The aim is the pressure at which MgSiO3 (Cmcm) has a band gap of 6.24 eV, within 0.02 eV. Runs with r2SCAN in VASP are used to find it. Runs are available only at 0, 1.5, 3 and 4.5 GPa.

The search starts at 0 GPa, which gives 6.02 eV. The starting setting lay at the limit of the range, and its value was below the target. All remaining candidates lay on one side of it. 1.5 GPa was tried next and gave 6.11 eV.

A linear estimate from the last two results puts the target near 3.7 GPa. The closest setting is 3 GPa, which gives 6.19 eV. By a straight line through the two latest values, the target lies at about 3.9 GPa. At 4.5 GPa, the nearest setting, the result is 6.27 eV. Settings 3 GPa and 4.5 GPa are neighbours, and the target of 6.24 eV lies between their results. Neither result falls within the tolerance. The closest is 4.5 GPa, with 6.27 eV. A linear interpolation between the two reaches the target at about 3.9 GPa.